Finding the share of Ni replaced by Ag that gives AlNi (CsCl type) the wanted lattice parameter a

For AlNi (CsCl type), we search for the share of Ni replaced by Ag that gives a lattice parameter a of 2.980 Å, within 0.020 Å. Each run uses HSE06 in the unnamed plane-wave code. We can run the calculations only at 0, 25, 50, 87.5 and 100 %.

Our first run uses 0 % and returns 2.864 Å. We begin at the edge of the range and get a value that is too low. This leaves one direction open, so we continue with 50 % and obtain 3.031 Å. A straight line through the last two points meets the target at roughly 35 %. At 25 %, the nearest setting, we get 2.952 Å. We find no setting that hits 2.980 Å. The results for 25 % and 50 % sit on either side of it, both outside the tolerance. Of the two, 25 % is closer, with 2.952 Å. A straight line through both results crosses 2.980 Å near 34 %.